Elastic constant C12 of BaMoO4 (I4_1/a) as a function of pressure

This section determines the pressure at which the elastic constant C12 of BaMoO4 (I4_1/a) reaches 96.14 GPa, within 4.00 GPa, using PBEsol calculations in VASP. Calculations are available only at the settings 0, 3, 6 and 12 GPa.

Starting at 0 GPa, the calculation returns 57.61 GPa. The value from the first run, made at the end of the available range, is too low. The search accordingly moves to the settings that remain on one side, beginning with 6 GPa, which gives 94.51 GPa. This value lies within the tolerance of the target, so the search stops here.